Calculations with vdW-DF-C09 in SIESTA were used to find the pressure at which the lattice parameter a of AlIr (CsCl type) came to 2.980 Å, to within 0.002 Å. Runs were available for 0, 2, 4, 6 and 8 GPa, and only for these.

The search began at 0 GPa, which gave 3.004 Å. 4 GPa was run next and gave 2.987 Å. It lay on the side indicated by physics, since pressure usually shortens the lattice parameters and the value so far had been too high.

A linear estimate from the last two runs put the target at about 5.6 GPa. The run was made at 6 GPa, the closest setting available, and gave 2.979 Å. The result lay within the tolerance of the target, so no further runs were made.